In this example we had 9 crystals with the rutile structure and wanted to find one with an elastic constant C33 of 455.02 GPa, within 7.00 GPa. We calculated the elastic constant C33 with MACE-MPA-0 in MACE, one candidate at a time. The following table shows the mean nearest-neighbour distance for each candidate, taken from earlier calculations.

\begin{tabular}{lr}
\hline
candidate & mean nearest-neighbour distance (Å) \\
\hline
GeO2 & 1.899 \\
Zr2N & 2.272 \\
SiO2 & 1.779 \\
IrO2 & 1.982 \\
SnO2 & 2.086 \\
RuO2 & 1.978 \\
TiO2 & 1.960 \\
Ti2N & 2.072 \\
NbO2 & 2.025 \\
\hline
\end{tabular}

Our choice was guided by earlier results for crystals with the rutile structure. In those, a larger mean nearest-neighbour distance had mostly come with a lower elastic constant C33.

The search started with NbO2. The calculation gave 292.53 GPa. We were below the target. Following the rule of thumb, we tried SiO2, whose mean nearest-neighbour distance of 1.779 Å is smaller. The result was 682.52 GPa. A straight line through the last two results gave about 1.923 Å for the mean nearest-neighbour distance we needed. The closest candidate still available was GeO2, at 1.899 Å, and it gave 474.80 GPa. From a linear estimate through the last two points, the target lay near a mean nearest-neighbour distance of 1.910 Å. The nearest candidate left was TiO2, with 1.960 Å. Its result was 436.86 GPa. At this point the search stopped without a match. Based on the results so far and the rule that guided the search, the crystal we wanted should have had a mean nearest-neighbour distance between 1.899 Å and 1.960 Å, but none of the untried candidates fell in that range. The closest result came from TiO2, with 436.86 GPa.